The density of states near the Fermi level across crystals that contain platinum: a search for one value

Using PBEsol in FLEUR MaX-R8.1, we calculate the density of states near the Fermi level of 15 crystals that contain platinum one at a time until one reaches 0.350 states/eV per atom, within 0.030 states/eV per atom. Before these calculations, we relax the crystal structures with r2SCAN. The mean atomic mass is known for all candidates. The table collects it.

| candidate | mean atomic mass (u) |
|---|---|
| CuPt3 (Cmmm) | 162.2 |
| Al4CoPtRu2 (Cmmm) | 70.5 |
| CuPt8 (I4/mmm) | 180.5 |
| MnPtBi (P4_2/mmc) | 153.0 |
| PtIrSi2 (Pmn2_1) | 110.9 |
| Al5CuPt (Cm) | 56.2 |
| PtSi (Pmmn) | 111.6 |
| PtSn4 (Ccce) | 134.0 |
| PtSb (NiAs type) | 158.4 |
| TiPt6Si2 (P-6) | 141.6 |
| TaPt (P4/nmm) | 188.0 |
| NbCo2Pt (P4/mmm) | 101.5 |
| NiPtIr2Si4 (Pm) | 93.8 |
| In2Pt (antifluorite) | 141.6 |
| NiPtSi2 (Pmn2_1) | 77.5 |

Earlier results for crystals that contain platinum show that those with a higher mean atomic mass mostly have a higher density of states near the Fermi level. We use this to guide the choice.

Our first choice, In2Pt, yields 0.385 states/eV per atom.

Too high. A lower mean atomic mass should help, so we try PtSn4 (134.0 u) and get 0.346 states/eV per atom.

This is the crystal we are looking for, so the search stops here.